**Biaxial strain in the (001) plane as a handle on the in-plane stress of Ti3TaSi3Ge (Pmm2)**

Task: find the biaxial strain in the (001) plane at which the in-plane stress of Ti3TaSi3Ge (Pmm2) reaches -4.0 GPa, within 0.3 GPa. Each trial is a MACE-MPA-0 calculation in MACE 0.3.16. Keep in mind that calculations are possible at -2.4, -1.2, +1.2 and +2.4 % only.

The first run, at +1.2 %, gives 1.3 GPa.
So far the result is too high, and it is known that more stretching needs more tensile stress. The search therefore continues with -2.4 % and obtains -4.1 GPa.
The target of -4.0 GPa is now met within the tolerance, and the search is complete.